At what share of Ga replaced by Ti does the formation energy of AlGa3O6 (R3) reach -2.3563 eV/atom, to within 0.0400 eV/atom? We answer this with calculations using PBEsol in VASP 6.6.1. The setting cannot be varied freely here, because results can be obtained at 0, 33.3, 66.7 and 100 % and at no other values.

At 66.7 %, the starting point, the result is -2.6574 eV/atom. This is too low, and a single run does not tell us which way to go, so we make a second run at 100 %. It gives -2.9917 eV/atom. If the last two results are joined by a straight line, the target falls at about 37 %. We calculate at 33.3 %, the available setting nearest to it, and get -2.4365 eV/atom. Since the last step helped but fell short, we go on to 0 %, which gives -2.2509 eV/atom. The target of -2.3563 eV/atom falls between the results for 0 % and 33.3 %, two neighbouring settings, and neither of these results lies within the tolerance. The nearer is 33.3 %, at -2.4365 eV/atom. If the result changed linearly between the two settings, the target would be reached at about 19 %.